A density of states at the Fermi level of 1.138 states/eV per atom, within 0.010 states/eV per atom, was sought for TiNi (P4/nmm) by varying the biaxial strain in the (001) plane. All runs were performed with LDA in CP2K. Runs are restricted to the settings 0, +1, +2 and +3 %.

The calculation at 0 %, the first of the series, gave 1.082 states/eV per atom. Since the first run, at the outermost setting, gave too low a value, only one direction was left open. Accordingly, +1 % was examined next, and 1.131 states/eV per atom was obtained. The value agrees with the target of 1.138 states/eV per atom within the tolerance, and the search was therefore stopped after two runs.